**Searching among crystals of three elements for a given mean nearest-neighbour distance**

Which of 10 crystals of three elements has a mean nearest-neighbour distance of 2.5103 Å, within 0.0300 Å? The mean nearest-neighbour distance is calculated with revTPSS in VASP, one candidate at a time.

For all candidates the mean atomic mass is known beforehand:

```
candidate              mean atomic mass (u)
TiGaNi2 (Heusler)                        59
TaNb3W4 (Cmmm)                          149
TiCoSb (half-Heusler)                    76
GaInP2 (P-4m2)                           62
ZrTiN2 (P4/mmm)                          42
HfSiO4 (R-3m)                            45
AlIn2N3 (I-4m2)                          50
TaNbAl6 (P4/mmm)                         54
AlCu2Pt (P2/m)                           87
GaB3P4 (P-43m)                           28
```

In earlier results for crystals of three elements, mean atomic mass and mean nearest-neighbour distance mostly rise together, a higher mean atomic mass coming with a larger mean nearest-neighbour distance. The next candidate is chosen accordingly.

The search starts with GaInP2: 2.4270 Å. That is too low, so a crystal with a higher mean atomic mass comes next: TiCoSb, with 76 u. It gives 2.5202 Å. This crystal is the one looked for, found after two runs.